## Strain along [001] under uniaxial stress needed for a chosen volume per atom in Ti3NbSi2Ge2 (Pmmm)

Question: at which strain along [001] under uniaxial stress does the volume per atom of Ti3NbSi2Ge2 (Pmmm) reach 15.244 Å³, within 0.004 Å³? We answer this with PBEsol calculations in GPAW 26.7.0. Runs can be done at -2, -1, 0, +1 and +2 % and nowhere else. Any answer has to come from one of these settings.

The search begins at 0 %, with a result of 15.203 Å³. So far the result is too low. From physics, stretching a crystal usually gives it more volume. The next setting is chosen on the side this points to. +2 % gives 15.246 Å³.

This matches 15.244 Å³ within the tolerance. No further runs are needed. If exactly 15.244 Å³ is needed, interpolation points to about +1.91 %.